For Ga6SbN5 (Cm), we seek the biaxial strain in the (001) plane at which the volume per atom comes to 14.495 Å³ within 0.040 Å³, using PET-MAD-S 1.6 calculations in UPET. Calculations are available only at 0, +1, +2 and +3 %, so the answer must be chosen from these settings.

The first run, at 0 %, gives 13.617 Å³. Because stretching a crystal usually gives it more volume, a value that is too low calls for a move to +2 %. That setting gives 14.288 Å³.

A straight line through the last two runs reaches the target near +2.6 %. The nearest available setting, +3 %, gives 14.515 Å³. This meets the target of 14.495 Å³ within the tolerance, and no further runs are needed.